For CdS (wurtzite), I look for the strain along [11-20] under uniaxial stress at which the transverse strain comes to −0.548 %, within 0.080 %, using PET-MAD-S 1.6 in UPET. I can run the calculations at -2, -1, +1 and +2 % and at no other settings.

At −1 %, the first run comes out at 0.377 %.
The value so far is too high. Since a crystal that is stretched in one direction usually shrinks across it, I move to +1 %, which gives −0.382 %.
The value moves toward the target without reaching it, so I go on to +2 % and get −0.774 %.
Although −0.548 % falls between the results for the neighbouring settings +1 % and +2 %, neither of them comes within the tolerance, so the search ends without a match. Of the two, +1 % comes closest with −0.382 %, and interpolating linearly between them puts the target near +1.4 %.